Finding the biaxial strain in the (001) plane at which TeSe5 (C2) reaches a target volume per atom

I search for the biaxial strain in the (001) plane that brings the volume per atom of TeSe5 (C2) to 25.44 Å³ ± 0.08 Å³, calculating with PBE+D3(BJ) in GPAW. The settings I can compute are limited to -2.4, -1.2, 0, +1.2 and +2.4 %.

Run one, at -1.2 %: 25.02 Å³. My current result is too low, and stretching a crystal usually gives it more volume. I therefore chose 0 % and obtained 25.45 Å³. This result lies within the tolerance of the target, and I stop after two runs. I estimate by interpolation that exactly 25.44 Å³ corresponds to about -0.03 %.